Which of these 14 single layers that contain selenium reaches an electron affinity of 4.506 eV, within 0.100 eV? We find out by running HSE06 in VASP on one candidate after another. Before these calculations, the crystal structures were relaxed with a different method, LDA.

From earlier calculations we already know the band gap of each candidate:

| candidate | band gap (eV) |
|---|---|
| BiSbTeSe2 | 1.3 |
| Zr2HfSe6 | 1.0 |
| ScInSe3 | 0.7 |
| Pb2SeS | 1.8 |
| Ge4Se3S | 1.4 |
| SnSe | 1.5 |
| Hf3Se5S | 1.2 |
| MoSe2 | 2.2 |
| WMoSe4 | 2.2 |
| Bi2Se3 | 1.5 |
| MnSnP2Se6 | 1.6 |
| GaInSe3 | 0.6 |
| ZrHfSeS3 | 1.4 |
| GeSe | 1.2 |

Among single layers that contain selenium, a larger band gap mostly goes with a smaller electron affinity, according to earlier results. That helps us pick the next candidate. Starting with MnSnP2Se6, we get 3.828 eV. Since the result is below the target, we pick BiSbTeSe2, with a smaller band gap of 1.3 eV. Result: 4.542 eV. That is within the tolerance, so the search is over.